This entry determines, by PBEsol calculations in VASP 6.6.1, the biaxial strain in the (100) plane at which SnO2 (I4_1/amd) attains a minimum optical phonon frequency of 143.4 cm⁻¹ within 0.5 cm⁻¹. I can only run calculations at the following settings: -4.5, -3, -1.5 and 0 %.

Beginning with 0 %, I get 144.4 cm⁻¹.

I began at an extreme setting, and the value came out too high. That leaves the settings on a single side, and of these I take −3 % next. The result is 137.1 cm⁻¹.

Since −3 % and 0 % bracket the target, I try −1.5 %, which lies between them, and get 143.2 cm⁻¹.

With this value inside the tolerance, the search is complete after three runs.

Below, in order of execution, are all the runs covered in this entry.

| strain (%) | min. optical phonon at Γ (cm⁻¹) |
|---|---|
| 0 | 144.4 |
| −3 | 137.1 |
| −1.5 | 143.2 |